Goal: find the biaxial strain in the (100) plane at which the volume per atom of Ba4ZrTiSn2O12 (I4/mmm) reaches 13.89 Å³, within 0.04 Å³. Calculations with PBEsol in SIESTA 5.4.2 answer this. Runs are possible only at -1, 0, +1 and +2 %.

A first calculation at 0 % yields 13.96 Å³.

Next run: -1 %, chosen because the value is too high and stretching a crystal usually gives it more volume. It gives 13.76 Å³.

Search ends without a match. 13.89 Å³ lies between the results of the neighbours -1 % and 0 %, yet both miss the tolerance. 0 % comes closest at 13.96 Å³, and linear interpolation puts the target near -0.3 %.